Using PBE in VASP 6.6.1, we look for the biaxial strain in the (001) plane at which the volume per atom of Zn2SeS (P-4m2) comes to 21.845 Å³, with a tolerance of 0.030 Å³. The calculations are possible at -1, 0, +1 and +2 % and at no other setting.

The first run, at -1 %, gives 21.657 Å³. The current value is too low, and stretching a crystal usually gives it more volume. The next setting is therefore +1 %. It returns 22.027 Å³.

Drawing a straight line through the last two results, we place the target at about 0.0 %. At 0 %, the nearest setting we can use, the result is 21.842 Å³. Since the value is within the tolerance, the search ends.